Search among 9 films that contain arsenic for an electron affinity of 3.917 eV, tolerance 0.030 eV. Method: r2SCAN in VASP 6.6.1, one candidate per run. Before these calculations, the structures were relaxed with PBE.

The table lists the band gap for each candidate, from earlier calculations.

| candidate | crystal structure | film | band gap (eV) |
|---|---|---|---|
| Al4Ga2As3P3(100) | – | 8 Å, P at the surface | 1.5 |
| AlIn2As2P(010) | Cm | 8.4 Å | 1.6 |
| Al4InAs2P3(010) | Cm | 8.0 Å | 1.6 |
| AlBAs2(11-20) | R3m | 9.3 Å | 0.7 |
| Ge6As2N4O3(110) | – | 9 Å, As at the surface | 0.5 |
| AlGa4As5(11-20) | R3m | 4.1 Å | 1.9 |
| Ga3As2N(100) | Imm2 | 5.7 Å | 1.0 |
| AlIn2Sb2As(11-20) | P3m1 | 9.0 Å | 1.2 |
| CaGa2As2(11-20) | R-3m | 4.0 Å | 1.3 |

Guide for the choice: among films that contain arsenic, a larger band gap has mostly come with a smaller electron affinity in earlier results. First candidate: AlBAs2(11-20). Its electron affinity is 4.476 eV. Above target. Next candidate: Ga3As2N(100), whose band gap is larger at 1.0 eV. Result: 4.381 eV. Too high. We choose CaGa2As2(11-20), with a larger band gap of 1.3 eV. It gives 2.959 eV. A straight line through the last two results puts the target at a band gap of about 1.1 eV. Of those left, AlIn2Sb2As(11-20) comes nearest (1.2 eV). It gives 3.854 eV. Summary after four runs: the wanted crystal should have a band gap from 1.0 eV to 1.2 eV. This estimate comes from the results and the search rule. No remaining candidate fits the interval. The best result was 3.854 eV, for AlIn2Sb2As(11-20).